Selection of a crystal with a given Debye temperature from crystals that contain vanadium

The task is to find, among 11 crystals that contain vanadium, one whose Debye temperature equals 530 K within 20 K. Each candidate is calculated in turn with UPET at the PET-OMat-S level. For each candidate, the volume per atom from earlier calculations is given in the table below.

| candidate | volume per atom (Å³) |
|---|---|
| Ta3Nb2VN6 (P31m) | 11.34 |
| V2Se5 (Pbam) | 23.86 |
| HfV2O6 (C2) | 20.23 |
| ScVW (Imma) | 17.75 |
| TiTaV2C4 (C2/m) | 9.88 |
| V2ReW (Heusler) | 14.31 |
| V3Ga2WC2 (P3m1) | 12.39 |
| RbLaV2O6 (Fm-3m) | 12.10 |
| YVO3 (cubic perovskite) | 11.77 |
| VCu8 (I4/mmm) | 12.16 |
| TaV2C3 (P-62c) | 10.05 |

In earlier results for crystals that contain vanadium, the volume per atom and the Debye temperature mostly change in opposite directions: a larger volume per atom is accompanied by a lower Debye temperature. The choice of candidates follows this trend.

For TiTaV2C4, the first candidate, a Debye temperature of 725 K is calculated. As the value lies above the target, V2ReW is selected, having a larger volume per atom of 14.31 Å³. It gives 371 K. A straight line through the last two results puts the target at a volume per atom of about 12.32 Å³. Of the candidates left, V3Ga2WC2 comes nearest, at 12.39 Å³. It gives 530 K. The search is ended here, since this crystal is the one sought. It was found after three runs.